Calculations with r2SCAN in the unnamed plane-wave code search 11 crystals of space group R3 that contain oxygen for a band gap of 3.52 eV, within 0.20 eV. One candidate is calculated at a time. The crystal structures had been relaxed with PBE before these calculations. The table below gives the known mean atomic mass of every candidate.

```
candidate,mean atomic mass (u)
Cd2GeSnO6,51
GdGa3O6,46
TiIn3O6,49
LaFe2RuO6,45
Li7TaO6,23
Ga3InO6,42
ZnCuSn2O6,46
Zn4SiGeSn2O12,40
Li7BiO6,25
Co3NiO6,33
LaSc2GaO6,39
```

In crystals of space group R3 that contain oxygen, the mean atomic mass and the band gap mostly move in opposite directions, as earlier results show. Those with a higher mean atomic mass thus tend to have a smaller band gap. This guided the search.

1. The first calculation, for Co3NiO6, gives 0.00 eV.
2. The result is too low. The next crystal, Li7TaO6, has a lower mean atomic mass of 23 u. It yields 4.90 eV.
3. By a linear estimate, the target lies at a mean atomic mass of about 26 u. The nearest candidate left is Li7BiO6 (25 u). It gives 2.37 eV.

Of the values computed in three runs, the one for Li7BiO6 (2.37 eV) came closest. By those results and the search rule, the wanted crystal should have a mean atomic mass between 23 u and 25 u. No untried candidate falls there, so the search ends without a result.